The transverse speed of sound of Ge (diamond) should reach 1.962 km/s, within 0.060 km/s. The share of Ge replaced by Sn needed for this is found from PET-OMAD-S calculations in UPET 0.3.1. Calculations are available only at the following settings: 0, 25, 50, 87.5 and 100 %.

The search begins at 100 %, with a result of 1.805 km/s.

Because the first setting lay at the limit of the range and the value came out too low, only one side is left to search. The run at 87.5 % gives 1.808 km/s.

Still short of the target, the next run goes further, to 50 %, and yields 2.118 km/s.

The target of 1.962 km/s falls between the results for 50 % and 87.5 %, which are neighbours among the available settings. Neither result is within the tolerance, so the search ends without a match. The nearest value, 1.808 km/s, comes from 87.5 %, and linear interpolation places the target at about 69 %.

The complete sequence of runs is summarised below.

```
share replaced (%),transverse speed of sound (km/s)
100,1.805
87.5,1.808
50,2.118
```